Among 11 crystals of space group Pmm2 that contain tungsten, one is sought whose bulk modulus lies within 7.00 GPa of 246.06 GPa. Each candidate is calculated in turn with PET-OMat-S in UPET. The table below lists the volume per atom of each candidate, taken from earlier calculations.

| candidate | volume per atom (Å³) |
|---|---|
| TiV2WN4 | 9.34 |
| TiNbW2Si4 | 15.31 |
| ZrNbW2N4 | 10.78 |
| VWO5 | 13.34 |
| WMoN2 | 10.26 |
| W3Mo5N8 | 10.15 |
| Hf3W5N8 | 10.69 |
| TiCo3Ni3W | 11.66 |
| NiW | 13.50 |
| CoIrW5Mo | 15.35 |
| NbPtIrW5 | 16.16 |

Earlier results for crystals of space group Pmm2 that contain tungsten show that those with a larger volume per atom mostly have a lower bulk modulus. This guides the choice of candidates.

The first candidate is ZrNbW2N4, and its bulk modulus comes out at 330.54 GPa. Too high. Moving to a larger volume per atom, the search takes NiW, whose volume per atom is 13.50 Å³, and obtains 243.78 GPa. This is the crystal that was sought, and the search ends.